Which biaxial strain in the (100) plane gives Ga2InN3 (Cm) a strain normal to the plane of 1.86 % within 0.20 %? Runs with SevenNet-0 in SevenNet 0.13.0 answer this. Calculations can be run at -2, -1, +1 and +2 % and at no other settings.

At +1 % the value is −0.90 %. Current value: too low. Because a crystal that is stretched in a plane usually gets thinner across it, the search moves to −2 % and obtains 1.87 %. The search is complete after two runs, as this result lies within tolerance. The setting for exactly 1.86 %, interpolated between runs, is about −1.99 %.